# In search of the right strain along [11-20] under uniaxial stress: the volume per atom of TiZnO3 (R-3)

At which strain along [11-20] under uniaxial stress does the volume per atom of TiZnO3 (R-3) reach 10.39 Å³, within 0.01 Å³? Calculations with rigid-ion Morse in LAMMPS 22 Jul 2025 are used to answer this question. Within this study, a crystal can be computed at 0, +0.8, +1.6 and +2.4 % only.

An initial run is made at 0 %, and it gives 10.36 Å³.

It is well established that stretching a crystal usually gives it more volume. As the current result was too low, the setting +1.6 % was the sensible next choice, and it returned 10.44 Å³.

A straight line through the last two runs reaches the target at about +0.60 %. The nearest available setting is +0.8 %, which gives 10.39 Å³.

This meets the target within the tolerance, and three runs were needed in all.

The runs described above are gathered here in a single table, arranged in the order of their execution.

\begin{tabular}{lr}
\hline
strain (\%) & volume per atom (Å³) \\
\hline
0 & 10.36 \\
1.6 & 10.44 \\
0.8 & 10.39 \\
\hline
\end{tabular}